At which strain along [001] under uniaxial stress does the birefringence of NaH (rock salt) reach 0.0166, within 0.0020? We answer this with PBEsol calculations in Quantum ESPRESSO. The available settings are -2.4, -1.2, 0, +1.2 and +2.4 %. Runs at any other setting are not possible.

We begin with +1.2 % and obtain 0.0083.

This lies below the target. A second run at -1.2 % shows the direction. It gives -0.0086.

The linear estimate from the last two runs is about +2.4 %. The closest setting we can use is +2.4 %. There the result is 0.0163.

This is close enough to 0.0166. The search ends after three runs.